The goal was to find, among 12 crystals of space group Cm, a crystal with a density of 6.922 g/cm³, give or take 0.100 g/cm³. Candidates were calculated one by one with PBE+D3(BJ) in GPAW 26.7.0.

Each candidate's mean atomic mass was already available and is listed below.

| candidate | mean atomic mass (u) |
|---|---|
| Ga2SeS | 62.6 |
| TiSn2Se2S4 | 63.5 |
| WMoSe3S | 91.5 |
| AlGa3Te2Se2 | 81.2 |
| NbReWS6 | 72.8 |
| MgZn2Si3N6 | 26.9 |
| NbMoSe4 | 84.1 |
| Hf2TeSe3 | 120.2 |
| NbTeSe | 99.8 |
| HfSnSeS3 | 78.7 |
| P4Se3S3 | 45.7 |
| Mo4SeS7 | 57.3 |

Earlier results for crystals of space group Cm showed that those with a higher mean atomic mass mostly had a higher density, and this guided the choice.

The first candidate was MgZn2Si3N6, with a density of 4.220 g/cm³. That was too low, so the next candidate had a higher mean atomic mass: NbReWS6, with 72.8 u. It gave 6.923 g/cm³. The match was close enough to 6.922 g/cm³, and the search among the crystals ended with this one.